Of 8 crystals that contain bismuth, the one whose effective electron mass equals 0.449 mₑ to within 0.010 mₑ is to be identified. Calculations are done singly, with PBE using the unnamed code.

The candidates and their minimum direct gap, as obtained in earlier calculations, are as follows.

```
candidate	structure	minimum direct gap (eV)
KHf2BiO6	C2/m	3.26
GaBiO3	R-3c	2.53
KTi2BiO6	Fm-3m	1.65
LiSn2BiO6	P4/mmm	2.59
BiHS	P4/nmm	1.41
KTaBi2O6	P4mm	1.80
TaPb2BiO6	Amm2	2.06
ScPb2BiO6	Fm-3m	1.81
```

The choice is guided by a trend seen in earlier results for crystals that contain bismuth: where the minimum direct gap is larger, the effective electron mass is mostly larger as well. First, KHf2BiO6 was calculated, giving 1.376 mₑ. The value lies above the target. The next calculation was for KTaBi2O6, which has a smaller minimum direct gap (1.80 eV), and the result was 0.422 mₑ. A linear estimate from the last two results placed the target at a minimum direct gap of about 1.84 eV. The nearest candidate left was ScPb2BiO6 (1.81 eV), which gave 0.448 mₑ. The result matches the target of 0.449 mₑ, so this is the crystal that was looked for. The search took three runs.